I want the share of N replaced by O at which Y3Al2InN6 (P31m) has a lattice parameter a of 6.1933 Å, to within 0.0010 Å. The runs are PET-OMat-S calculations in UPET. Runs are possible at 0, 5.56, 8.33 and 16.67 % only, so I have to work with those points.

The first setting I try is 0 %. Result: 6.1889 Å.
My first run was at one end of the range of settings, and its value came out too low. That leaves only settings on one side, so I ran 8.33 % next. It gives 6.2034 Å.
The target is bracketed by 0 % and 8.33 %. Next run at 5.56 %: 6.1932 Å.
That is inside the tolerance, and I need no further runs.